# Determination of the biaxial strain in the (010) plane that sets the mean nearest-neighbour distance of Ti3Al6CuPt2 (Imm2)

Calculations with LDA in VASP determine which biaxial strain in the (010) plane brings the mean nearest-neighbour distance of Ti3Al6CuPt2 (Imm2) to 2.6529 Å, within 0.0008 Å. Runs are possible only at the following settings: 0, +1, +2 and +3 %.

The first run, at +2 %, gives 2.6686 Å. 0 % is chosen next because the value so far is too high and stretching a crystal usually moves its atoms apart. It gives 2.6534 Å. The result matches 2.6529 Å within the tolerance. The search ends here.